We look among 15 crystals of space group Pmn2_1 that contain oxygen for one with a volume per atom of 10.219 Å³, within 0.200 Å³. The volume per atom is calculated for one candidate at a time, with MACE-MPA-0 in MACE 0.3.16. The mean atomic mass is known for every candidate. It is listed below.

| candidate | mean atomic mass (u) |
|---|---|
| GeSnO4 | 42.56 |
| TiNbO4 | 34.13 |
| Li3PO4 | 14.47 |
| WSnO5 | 54.65 |
| Ba2CdHgO4 | 81.46 |
| TaIrO4 | 72.86 |
| Sc2HfPbO6 | 57.16 |
| InHO2 | 36.96 |
| TaVO5 | 44.56 |
| LaY2AlO6 | 43.97 |
| Sc2TiPbO6 | 44.10 |
| Li3TaO4 | 33.22 |
| TiCrO4 | 27.31 |
| Sc2ZrPbO6 | 48.43 |
| TiSnO4 | 38.43 |

Earlier results for crystals of space group Pmn2_1 that contain oxygen show that a higher mean atomic mass mostly goes with a larger volume per atom. This guides the choice.

The first candidate is Sc2TiPbO6. Its volume per atom comes out at 12.357 Å³.

Since the value is too high, we try TiCrO4. Its mean atomic mass of 27.31 u is lower. The result is 11.253 Å³.

Too high, so a crystal with a lower mean atomic mass is tried: Li3PO4, at 14.47 u, which gives 10.158 Å³.

It meets the target within the tolerance. The search ends after three runs.